### Picking out one of the crystals that contain potassium by its band gap

The question is which of 11 crystals that contain potassium has a band gap of 6.2 eV, within 0.2 eV. The band gap is calculated for one candidate at a time with HSE06@PBE in GPAW. These calculations start from structures that had already been relaxed with PBEsol. The mean atomic mass, known beforehand for all candidates, is given in the table below.

\begin{tabular}{lrr}
\hline
candidate & structure & mean atomic mass (u) \\
\hline
K4Br3F & Pm-3m & 51.89 \\
KNaF2 & P4/mmm & 25.02 \\
K2PdF4 & P4/mmm & 37.23 \\
KAlSiO4 & P31c & 22.59 \\
K2AgSbCl6 & Fm-3m & 52.05 \\
KLiSe & P4/nmm & 41.67 \\
K2SnF6 & P-3m1 & 34.54 \\
KAg2PS4 & I-42m & 51.76 \\
KBaNbSnO6 & F-43m & 48.40 \\
K3AgBr4 & Pm-3m & 68.10 \\
KZnF3 & cubic perovskite & 32.29 \\
\hline
\end{tabular}

Earlier results for crystals that contain potassium show that those with a higher mean atomic mass mostly have a smaller band gap, which helps guide the choice of the next candidate. For the first candidate, KLiSe, the calculated band gap is 3.6 eV. Being too low, this calls for a candidate with a mean atomic mass that is lower. KNaF2, at 25.02 u, gives 7.8 eV. The last two results, joined by a straight line, suggest a mean atomic mass of about 31.36 u. That makes KZnF3 the next choice, with 32.29 u, and it returns 6.3 eV. This is the one we were after, which ends the search after three runs.